## Screening crystals of two elements by density

Which of 14 crystals of two elements has a density of 3.511 g/cm³, within 0.600 g/cm³? We calculated the density for one candidate at a time with PBEsol in GPAW. The candidates with their known mean atomic mass:

| candidate | structure | mean atomic mass (u) |
|---|---|---|
| TlI | CsCl type | 166 |
| Ta3W4 | C2/m | 183 |
| ZrMo2 | cubic Laves | 94 |
| CoRu | R-3m | 80 |
| ZrC | R-3m | 52 |
| CaF2 | fluorite | 26 |
| InF3 | R-3c | 43 |
| Si3Sn | P-4m2 | 51 |
| CuTe | P6_3mc | 96 |
| TaI4 | P4/mcc | 138 |
| SrLa | CsCl type | 113 |
| PbF2 | P2_12_12_1 | 82 |
| Si2Pb | I4/mmm | 88 |
| ReW | Cmmm | 185 |

Among earlier results for crystals of two elements, those with a higher mean atomic mass mostly have a higher density, which guides the choice here.

Starting with Si2Pb, we obtain 7.128 g/cm³.

The value is too high, so the next candidate, ZrC, has a lower mean atomic mass (52 u). It yields 5.246 g/cm³.

Too high. A lower mean atomic mass should help, so CaF2 (26 u) comes next, giving 3.248 g/cm³.

That identifies the crystal sought, and no further candidates are needed.